Search over share of As replaced by Sb for a target longitudinal speed of sound in CdSiAs2 (I-42d)

At which share of As replaced by Sb does the longitudinal speed of sound of CdSiAs2 (I-42d) come to 4.4 km/s, within 0.1 km/s? The question was answered with PBEsol calculations carried out in VASP 6.6.1. Runs are available at 0, 25, 50, 75 and 100 % and at no other settings, which means the setting in question can only be one of these.

A first calculation at 50 % yields 4.2 km/s.

Being too low, this value calls for a second run to settle the direction, made at 25 % and giving 4.4 km/s.

This satisfies the tolerance, and the search is complete.